For SnSiO4 (Pmn2_1), the task is to find the biaxial strain in the (001) plane at which the strain normal to the plane equals 2.3 % to within 0.2 %. The runs below are rigid-ion Morse calculations done in LAMMPS 22 Jul 2025. The runs can only be made at the following settings: -2.4, -1.2, +1.2 and +2.4 %.

At -1.2 %, the first run gives a value of 1.1 %.
To correct a value that is too low, we use the fact that a crystal that is stretched in a plane usually gets thinner across it. This leads to -2.4 %, and the run gives 2.2 %.
With this result close enough to 2.3 %, the search ends after two runs.